Which of 9 crystals with the antifluorite structure has a density of states near the Fermi level of 0.35 states/eV per atom within 0.01 states/eV per atom is determined by PBEsol calculations in Elk 10.4.9, one candidate at a time. All structures had been relaxed with PBE before these calculations. Each candidate's mean atomic mass is already available, as listed below.

```
candidate  mean atomic mass (u)
Hg2Pt                     198.8
Pd2Si                      80.3
In2Cd                     114.0
In2Au                     142.2
Al2Pt                      83.0
Zn2Pt                     108.6
Co2Si                      48.7
Ga2Pt                     111.5
Ni2Si                      48.5
```

Among crystals with the antifluorite structure, a higher mean atomic mass has mostly gone with a lower density of states near the Fermi level in earlier results. The search uses this as a guide.

Co2Si comes first and gives 1.42 states/eV per atom.

To lower the result, Hg2Pt is chosen for its higher mean atomic mass of 198.8 u. It gives 0.34 states/eV per atom.

This lies within tolerance, so this crystal is the one sought.